We search 13 crystals of space group Pmmm for a density of 8.290 g/cm³, within 0.100 g/cm³, calculating one candidate at a time with r2SCAN in VASP. Below we list the mean atomic mass of the candidates, known beforehand.

\begin{tabular}{lr}
\hline
candidate & mean atomic mass (u) \\
\hline
Ti4Al7Pt & 47.95 \\
NbAlCuRu & 71.13 \\
ZrHfSiGe & 92.61 \\
ZnGeB4 & 30.21 \\
Ba2AuSbSe4 & 113.66 \\
TaWMo2Si8 & 65.11 \\
Ca3GeSe4 & 63.59 \\
ZnSnB4 & 37.89 \\
Zr3NbO8 & 41.21 \\
Ti2SiSnO8 & 30.88 \\
ZnPbB4 & 52.64 \\
ZrTi2NbSi4 & 49.03 \\
Ti3MoSi4 & 43.99 \\
\hline
\end{tabular}

Earlier results for crystals of space group Pmmm show that those with a higher mean atomic mass mostly have a higher density. We use this to guide the choice.

We start with ZnSnB4, whose density comes out at 5.912 g/cm³.

The value is too low. Next comes NbAlCuRu, whose mean atomic mass of 71.13 u is higher, and it gives 8.155 g/cm³.

Since the value lies below the target, we move to a higher mean atomic mass and take ZrHfSiGe, at 92.61 u. It yields 8.324 g/cm³.

This crystal meets the requirement, and we end the search.